**Search for a specified effective electron mass among crystals of space group Im-3m that contain iodine**

Calculations with PBEsol in VASP are used to search 8 crystals of space group Im-3m that contain iodine for an effective electron mass of 0.33 mₑ, within 0.01 mₑ. One candidate is calculated at a time.

The table below lists the band gap of each candidate, as known from earlier calculations.

| candidate | band gap (eV) |
|---|---|
| K4I3Cl | 3.5 |
| Cs4I3Br | 3.9 |
| Cs4SnPb3I12 | 0.9 |
| Cs4Sn3PbI12 | 0.4 |
| Cs4I3Cl | 3.9 |
| Cs4ICl3 | 4.4 |
| Cs4IBr3 | 4.1 |
| Cs3RbI4 | 3.5 |

For crystals of space group Im-3m that contain iodine, earlier results indicate that the effective electron mass is mostly larger where the band gap is larger. This trend is used to select the next candidate.

Starting with Cs4I3Br, the calculation yields an effective electron mass of 0.28 mₑ.

With the result too low, a candidate with a larger band gap is selected, namely Cs4ICl3 at 4.4 eV. It yields 0.33 mₑ.

This crystal matches the target of 0.33 mₑ within the tolerance. The search ends after two runs.